## A screen of crystals that contain aluminium for a chosen net spin moment per atom

Which of 9 crystals that contain aluminium has a net spin moment per atom of 0.42 μB, within 0.04 μB? We calculate the net spin moment per atom one candidate at a time with PBEsol in FLEUR. Before these calculations, the crystal structures were relaxed with PBE. For each candidate, the density of states near the Fermi level from earlier calculations is as follows.

```
candidate   structure  DOS within 0.2 eV of the Fermi level (states/eV per atom)
AlCo          WC type                                                        0.7
AlCo             Pmm2                                                        0.8
AlCo2Ni        I4/mmm                                                        1.2
AlCo             R-3m                                                        0.9
Al3Co4Si           R3                                                        0.9
Mn6AlGe        P4/mmm                                                        1.2
MnAl4CoNi4       P4mm                                                        0.5
SmAl2Pd2       I4/mmm                                                        2.4
AlFe3C          Pm-3m                                                        1.0
```

The choice is guided by earlier results for crystals that contain aluminium: where the density of states near the Fermi level is higher, the net spin moment per atom is mostly larger as well.

Starting from AlFe3C, the calculated net spin moment per atom is 0.60 μB. With the result too high, we turn to AlCo (Pmm2), which has a lower density of states near the Fermi level (0.8 states/eV per atom). Result: 0.40 μB. With this result, the crystal that was looked for is found after two runs.